Calculations with PBE, run in Quantum ESPRESSO 7.5, are used to locate the strain along [110] under uniaxial stress at which the volume per atom of BaSrHf2O6 (P4/mmm) comes to 14.540 Å³, with a tolerance of 0.010 Å³. Calculations are available at -1, 0, +1 and +2 % and at no other settings.

Starting at 0 % gives a value of 14.469 Å³. The value so far is too low. Since stretching a crystal usually gives it more volume, the next setting is +1 %, which gives 14.541 Å³. Here the result agrees with the target of 14.540 Å³ to within the tolerance, and the search closes after two runs. Between the calculated points, interpolation gives about +0.99 % as the setting for exactly 14.540 Å³.